For CrPt3 (Cu3Au type), the question is which share of Pt replaced by Pd yields a lattice parameter a of 3.860 Å within 0.001 Å. Calculations with PBEsol, carried out in VASP, provide the answer. It should be kept in mind that the calculations were restricted to 0, 33.3, 50, 83.3 and 100 %.

We begin at 100 %, where the calculation yields 3.834 Å. A value that is too low at the very end of the range leaves only one direction open. The search accordingly moves to 50 %, where the result is 3.844 Å.

The direction was correct, though the step was not large enough. At 33.3 %, further on, the value is 3.849 Å. The change was in the right direction but too small, so we go on to 0 % and obtain 3.860 Å. That result is close enough to the target, so no further runs are needed. In total the search took four runs.